Using PBEsol in VASP 6.6.1, I calculate the mean nearest-neighbour distance of one candidate at a time until one of 12 crystals of space group P3m1 that contain platinum reaches 2.75 Å, within 0.01 Å. For every candidate I already know the mean atomic mass, as the following table shows.

| candidate | mean atomic mass (u) |
|---|---|
| TiPtTe2Se2 | 109 |
| NiCuPt | 106 |
| AlPtIr | 138 |
| PdPtSbAs | 125 |
| Cu3AgPt2 | 115 |
| Al3CuPt | 68 |
| Al6Pt3Rh | 85 |
| Ba2NiPtO6 | 62 |
| Al2NiCuPt | 74 |
| MnNiPt | 103 |
| Ni4Pt3SiGe3 | 97 |
| InHgPt | 170 |

Among crystals of space group P3m1 that contain platinum, a higher mean atomic mass mostly goes with a larger mean nearest-neighbour distance, as earlier results show. This tells me which candidate to try.

First I calculate Ni4Pt3SiGe3, which gives 2.42 Å. Since the value is too low, I choose a crystal with a higher mean atomic mass, namely AlPtIr at 138 u. Its result is 2.53 Å. To bring the value up, I go to a crystal with a higher mean atomic mass: InHgPt (170 u). It gives 2.75 Å. So this is the crystal the search was after, and I stop here.